You wanted to know which of the 12 crystals of space group R3 has a band gap of 7.407 eV, within 0.200 eV. Since the band gap has to be calculated for one candidate at a time, I ran them one after another with G0W0@PBEsol in VASP. The geometries come from an earlier relaxation with r2SCAN, not from these calculations. The mean atomic mass, which did not need calculating, is given for each candidate in the table below.

| candidate | mean atomic mass (u) |
|---|---|
| ScGaIn2O6 | 44.03 |
| Hf2InCuO6 | 63.13 |
| MgHf2ZnO6 | 54.27 |
| ScIn3O6 | 48.54 |
| Sc2AlInO6 | 32.77 |
| Ru4Si3Ge | 70.15 |
| CdBiO3 | 73.88 |
| Al3GaO6 | 24.67 |
| AlGa3O6 | 33.21 |
| CdSbO3 | 56.43 |
| Cd2BiSbO6 | 65.16 |
| Ti2AlCuO6 | 28.23 |

The choice was guided by earlier results for crystals of space group R3, where those with a higher mean atomic mass mostly have a smaller band gap.

1. I started with CdBiO3, whose band gap came out at 1.671 eV.
2. This was too low, which called for a lower mean atomic mass. I chose Ti2AlCuO6 at 28.23 u, and the result was 1.959 eV.
3. Being too low, the result pointed to a crystal with a lower mean atomic mass. That was Al3GaO6, at 24.67 u, with a result of 7.467 eV.

That matches 7.407 eV, so this crystal is the one the search was after.